The volume per atom of Ru4Si3Ge (R3) depends on the strain along [0001] under uniaxial stress. We look for the setting that gives 13.535 Å³, within 0.020 Å³. Each run uses PET-OMat-S in UPET. We can run the calculation only at -2.4, -1.2, 0, +1.2 and +2.4 %.

At 0 % the calculation gives 13.612 Å³.

Our current result is too high. Because stretching a crystal usually gives it more volume, we choose −2.4 % next. That run gives 13.444 Å³.

Fit a straight line to the last two points. It predicts the target at about −1.1 %. At −1.2 %, the nearest setting, we obtain 13.527 Å³.

This meets the target of 13.535 Å³. The search ends.